## Share of Co replaced by Ir as a control parameter for the volume per atom of Co4C (Pm-3m)

The aim was to identify the share of Co replaced by Ir at which Co4C (Pm-3m) has a volume per atom of 12.637 Å³, within 0.200 Å³. To this end, PBE calculations were carried out with the unnamed plane-wave code. Only the settings 0, 25, 50, 75 and 100 % could be sampled in the calculations.

The search was started at 50 %, where 11.902 Å³ was found. The first result is below the target, so a second point at 25 % was calculated to find the direction of change. A value of 10.820 Å³ was obtained. A linear estimate based on the last two results places the target near 67 %. The closest available setting is 75 %, at which 12.670 Å³ was obtained. Agreement within the tolerance was thereby reached after three runs, and the search was ended.